### Screening films that contain aluminium for a target band gap

Goal: a band gap of 1.7 eV, within 0.1 eV, among 11 films that contain aluminium. One candidate per run, calculated with r2SCAN in the unnamed plane-wave code.

Each candidate's mean nearest-neighbour distance, as obtained in earlier calculations, is given here.

<table>
<tr><th>candidate</th><th>crystal structure</th><th>film</th><th>mean nearest-neighbour distance (Å)</th></tr>
<tr><td>Al2GaAsP2(010)</td><td>Imm2</td><td>3.9 Å</td><td>2.3051</td></tr>
<tr><td>MgAlInO4(11-20)</td><td>R3m</td><td>5.0 Å</td><td>1.8955</td></tr>
<tr><td>Al2In2PN3(010)</td><td>Cm</td><td>3.5 Å</td><td>1.9123</td></tr>
<tr><td>TaAlCo2(110)</td><td>Heusler</td><td>6.2 Å</td><td>2.4930</td></tr>
<tr><td>Al2InNi3Cu3(110)</td><td>–</td><td>12 Å, In at the surface</td><td>2.4312</td></tr>
<tr><td>Al3NiRu(100)</td><td>I4mm</td><td>9.2 Å</td><td>2.4585</td></tr>
<tr><td>Al4GaCo5(110)</td><td>P4/mmm</td><td>4.0 Å</td><td>2.4618</td></tr>
<tr><td>Nb2AlC(10-10)</td><td>P6_3/mmc</td><td>13.4 Å</td><td>2.3182</td></tr>
<tr><td>Al5Cu3Ru2(100)</td><td>C2/m</td><td>12.1 Å</td><td>2.4817</td></tr>
<tr><td>Al2GaInN4(100)</td><td>I-4</td><td>9.0 Å</td><td>1.8711</td></tr>
<tr><td>Al2GaIn3N6(010)</td><td>Cm</td><td>5.0 Å</td><td>1.8969</td></tr>
</table>

Among films that contain aluminium, earlier results show that a larger mean nearest-neighbour distance mostly goes with a smaller band gap. This guides the choice of candidates.

Al2GaAsP2(010) comes first and gives 2.4 eV.

Too high. A candidate with a larger mean nearest-neighbour distance is next, Al5Cu3Ru2(100) (2.4817 Å), which gives 0.0 eV.

From a straight line through the last two runs, the target lies near a mean nearest-neighbour distance of 2.3566 Å. Nb2AlC(10-10) (2.3182 Å) is nearest among the rest and gives 0.0 eV.

The search ended without a match. Based on the results so far and the search rule, the wanted crystal should have a mean nearest-neighbour distance between 2.3051 Å and 2.3182 Å, but no untried candidate falls in that range. The closest result was that of Al2GaAsP2(010), at 2.4 eV.